To find a crystal with an effective electron mass of 2.0 mₑ, within 0.1 mₑ, among 14 crystals that contain oxygen, we calculate the effective electron mass of the candidates one by one, with PBE in GPAW. The crystal structures were relaxed beforehand with r2SCAN.

From earlier calculations we already know the band gap of every candidate. They are collected here.

\begin{tabular}{lrr}
\hline
candidate & structure & band gap (eV) \\
\hline
Sc2TaNbO8 & P2 & 3.7 \\
ZnSnO3 & R3c & 1.4 \\
Sr2HfTiO6 & Pmm2 & 2.3 \\
SrZrAl2O6 & P4/mmm & 1.8 \\
TiSi3O8 & P3 & 4.1 \\
Tl3AsO3 & R3m & 1.2 \\
ZrSi2GeO8 & C2/m & 3.0 \\
Sr2CaMgC4O12 & Pm & 4.5 \\
Ca2SO & P4/mmm & 2.3 \\
Hf2SiGeO8 & Cmm2 & 2.9 \\
MgZn3O4 & Pm & 1.3 \\
AlHO2 & Pa-3 & 5.6 \\
NaBrO3 & R3m & 3.5 \\
MgTi2ZnO6 & C2/c & 3.5 \\
\hline
\end{tabular}

Among crystals that contain oxygen, a larger band gap has mostly gone with a larger effective electron mass in earlier results. We use this to decide which candidate to try.

The search begins with Sr2HfTiO6, whose effective electron mass turns out to be 1.3 mₑ. Too low. The next candidate, Hf2SiGeO8, has a larger band gap of 2.9 eV and gives 0.7 mₑ. The result for Hf2SiGeO8 moved away from the target, against the rule of thumb, so the band gap is not all that counts. We continue with the search. We are below the target, so we move to a larger band gap and take Sr2CaMgC4O12 (4.5 eV). The result is 2.0 mₑ. This crystal satisfies the requirement, and we can stop after three runs.